Among 14 films with (010) faces, a crystal with an ionisation energy of 5.879 eV, within 0.070 eV, was sought. The ionisation energy was calculated for one candidate at a time with PBE in Quantum ESPRESSO. The band gap of each candidate, taken from earlier calculations, is listed below.

```json
[
  {"candidate": "AlGaTlP3(010)", "crystal structure": "Imm2", "film": "8.0 Å", "band gap (eV)": 1.13},
  {"candidate": "Sc3Al2N5(010)", "crystal structure": "Immm", "film": "6.6 Å", "band gap (eV)": 0.82},
  {"candidate": "Ti2SiTe6(010)", "crystal structure": "C2/m", "film": "7.3 Å", "band gap (eV)": 0.45},
  {"candidate": "Zn4TeSeS2(010)", "crystal structure": "Cm", "film": "4.0 Å", "band gap (eV)": 2.59},
  {"candidate": "TaNbO5(010)", "crystal structure": "Cm", "film": "5.8 Å", "band gap (eV)": 2.51},
  {"candidate": "CuAgS(010)", "crystal structure": "Cmcm", "film": "3.4 Å", "band gap (eV)": 1.19},
  {"candidate": "MgBe3O4(010)", "crystal structure": "Cm", "film": "5.7 Å", "band gap (eV)": 4.08},
  {"candidate": "SiGeSn(010)", "crystal structure": "Cm", "film": "6.3 Å, H-capped", "band gap (eV)": 1.28},
  {"candidate": "Sb4Te3S3(010)", "crystal structure": "C2/m", "film": "8.2 Å", "band gap (eV)": 1.27},
  {"candidate": "Hg3TeSe2(010)", "crystal structure": "Imm2", "film": "6.8 Å", "band gap (eV)": 0.49},
  {"candidate": "Zn4SeS3(010)", "crystal structure": "Cm", "film": "5.9 Å", "band gap (eV)": 2.28},
  {"candidate": "MgSn2O3(010)", "crystal structure": "P2_1/m", "film": "6.0 Å", "band gap (eV)": 1.40},
  {"candidate": "Na2Bi2TeS3(010)", "crystal structure": "Cm", "film": "4.2 Å", "band gap (eV)": 2.06},
  {"candidate": "HfTi2Si3C6(010)", "crystal structure": "Cm", "film": "9.7 Å", "band gap (eV)": 0.67}
]
```

Among films with (010) faces, a larger band gap has mostly gone with a higher ionisation energy in earlier results, and the selection was made accordingly.

The calculation for CuAgS(010), taken first, yields 5.214 eV. Since the value falls short of the target, Zn4SeS3(010) was taken next because of its larger band gap of 2.28 eV. The result is 5.942 eV. This crystal is the one sought, and the search ends after two runs.